At which biaxial strain in the (001) plane does the volume per atom of Ni2AuSn (P4/mmm) come to 15.015 Å³, within 0.009 Å³? Calculations with PBE in VASP answer this. The settings that can be run are 0, +1.2, +2.4 and +3.6 %, and nothing in between.

The first run, at 0 %, gives 14.947 Å³. So far the result is too low, and it is known that stretching a crystal usually gives it more volume. The search therefore continues with +1.2 % and obtains 15.013 Å³. Since this is within the tolerance, no further runs are needed. In total the search took two runs.